**Crystals that contain zinc with a specified effective electron mass**

This section searches 12 crystals that contain zinc for an effective electron mass of 0.31 mₑ within 0.02 mₑ, calculating one candidate after another with PBE in GPAW.

For each candidate, the band gap is available from earlier calculations. The values are these:

```
candidate      structure  band gap (eV)
ZnCdP4              F222           0.80
MgZnSnO4          Pmc2_1           1.78
LiZnAlF6            P312           5.56
MgZn2CdSe4            Pm           1.10
Zn6TeSO4              Cm           0.93
ZnCdF4            I4_1/a           3.32
Mg3ZnGe2Sn2N8         P1           1.39
MgZn2CdTe4            Pm           0.97
MgZnPI              P3m1           0.85
MgZnGe2O6           C2/c           2.42
Ca3ZnF8             Cmmm           5.13
Zn5CdSe2S4          P3m1           1.28
```

For crystals that contain zinc, earlier results indicate that the effective electron mass is mostly larger where the band gap is larger. The search uses this as a guide. The first candidate is MgZn2CdTe4, with an effective electron mass of 0.10 mₑ. The value is below the target, which calls for a larger band gap. ZnCdF4, at 3.32 eV, gives 0.40 mₑ. A straight line through the last two results puts the target at a band gap of about 2.61 eV. Of the crystals left, MgZnGe2O6 comes nearest, with 2.42 eV, and gives 0.31 mₑ. The tolerance is met, and this crystal is the one looked for. The search took three runs.